The question is which pressure brings the mean nearest-neighbour distance of MgZn2O3 (P6_3mc) to 1.9201 Å, within 0.0020 Å. Each run uses rSCAN in GPAW. Available settings for runs: 0, 3, 6 and 12 GPa, and none in between.

Starting at 0 GPa gives 1.9680 Å. Because pressure usually brings the atoms closer together, a value that is too high points to 6 GPa. That setting gives 1.9430 Å. A linear estimate from the last two runs puts the target near 11.5 GPa. The closest setting, 12 GPa, yields 1.9213 Å. That meets the target of 1.9201 Å within tolerance. The search stops here, after three runs.